### Determination of the biaxial strain in the (10-10) plane that gives MnGaRu2 (Heusler) a specified in-plane stress

Calculations with PBEsol in the unnamed plane-wave code are used to find the biaxial strain in the (10-10) plane at which the in-plane stress of MnGaRu2 (Heusler) comes to −3.648 GPa, to within 0.700 GPa. Calculations are available only at -1.5, -0.75, +0.75 and +1.5 %.

At +1.5 %, the starting point, the calculation gives 6.845 GPa.

More stretching needs more tensile stress, as is known. As the value so far is too high, the search continues with −0.75 %, which produces −3.796 GPa.

The run at −0.75 %, giving −3.796 GPa, satisfies the target. The search is complete after two runs.

Interpolated between the calculated points, exactly −3.648 GPa would be attained at about −0.719 %.